The goal here is to find the strain along [110] under uniaxial stress at which VO2 (rutile) has a mean nearest-neighbour distance of 1.9023 Å, within 0.0020 Å. We answer this with MACE-MPA-0, using MACE 0.3.16. You may choose only among -1.5, -0.75, 0, +0.75 and +1.5 %, since no other settings can be run.

At 0 %, the first run gives a value of 1.9083 Å. At this point the value is too high. It is known that stretching a crystal usually moves its atoms apart, so the search moves to -0.75 %. The result there is 1.9017 Å.

This meets the tolerance, and the search finishes. An interpolation between the runs places the exact value of 1.9023 Å near -0.682 %.